Searching among crystals of four elements for a wanted formation energy

The goal is to find which of 14 crystals of four elements has a formation energy of −0.91 eV/atom, within 0.10 eV/atom. The formation energy is calculated with r2SCAN+D3(BJ)-ATM in the unnamed plane-wave code, one candidate at a time. Each candidate has a known mean atomic mass. These values are given below.

```
candidate    structure  mean atomic mass (u)
HfMoCN            P3m1                 75.11
AlBPN            P-6m2                 20.69
ZrTiSe3S3           Pm                 59.02
NbW2CN2             Cm                 83.44
Sr4TiSnO8         C2/m                 46.07
Ca3Ag3As2P         P-6                 69.41
TaWTeS3           P3m1                 98.09
Sr2HfNbO6       P4/mmm                 54.26
AlIn5Sb4As2         Cm                103.16
Li2GaInO4         C2/m                 32.80
HfZn2SnO6           R3                 52.40
Al2InSbP2         P3m1                 58.75
InAgTeO           P3m1                 91.57
ReW3Se3S5         P3m1                 94.58
```

The choice of candidate follows earlier results. For crystals of four elements, the mean atomic mass and the formation energy mostly rise together.

The search begins with ZrTiSe3S3. Its formation energy is −1.22 eV/atom. This result is too low. So the next candidate should have a higher mean atomic mass. I chose Ca3Ag3As2P, with a mean atomic mass of 69.41 u. It gives −0.91 eV/atom. The target of −0.91 eV/atom is met within the tolerance. The search over crystals took two runs.